# Finding the strain along [001] under uniaxial stress at which PbS (rock salt) has the desired volume per atom

This search concerns PbS (rock salt): which strain along [001] under uniaxial stress brings its volume per atom to 26.94 Å³, within 0.02 Å³? Each run is a calculation with PET-MAD-S 1.6 in UPET 0.3.1. Only the settings 0, +0.8, +1.6 and +2.4 % are available for runs.

The initial run at 0 % gives a value of 26.78 Å³.

As stretching a crystal usually gives it more volume, and the present result is too low, the setting +0.8 % lies on the appropriate side. Its run gives 26.94 Å³. The run at +0.8 % gives 26.94 Å³, which meets the target. Two runs were needed in total.